# Finding the pressure that gives TaNbSe3 (P2_1/m) the wanted lattice parameter b

To find out at which pressure the lattice parameter b of TaNbSe3 (P2_1/m) equals 3.4101 Å within 0.0040 Å, a series of PBE runs was made in VASP 6.6.1. We only have calculations at 0, 2, 4 and 6 GPa, so those are the settings to choose from.

A first calculation at 0 GPa comes out at 3.4374 Å.
So far the result is too high. We know that pressure usually shortens the lattice parameters, so the search moves to 2 GPa. That run gives 3.4078 Å.
It is within the tolerance, so the search is done after two runs.